We want to find the biaxial strain in the (110) plane at which the density of AlBN2 (P-4m2) reaches 3.26 g/cm³, within 0.01 g/cm³. To answer this, we run PBE calculations in Quantum ESPRESSO. We are restricted here to a fixed set of settings, namely -1, 0, +1 and +2 %.

We start with 0 % and obtain 3.33 g/cm³. We know that stretching a crystal usually lowers its density. With the current value too high, this points to +1 % as the next setting, and the run there gives 3.29 g/cm³. A straight line through the last two runs reaches the target at about +1.8 %. The nearest setting available is +2 %, which gives 3.26 g/cm³. This is within the tolerance, so the search ends here.

For reference, here are all of these runs again, in the order in which they were made.

```
strain (%)  density (g/cm³)
0                      3.33
1                      3.29
2                      3.26
```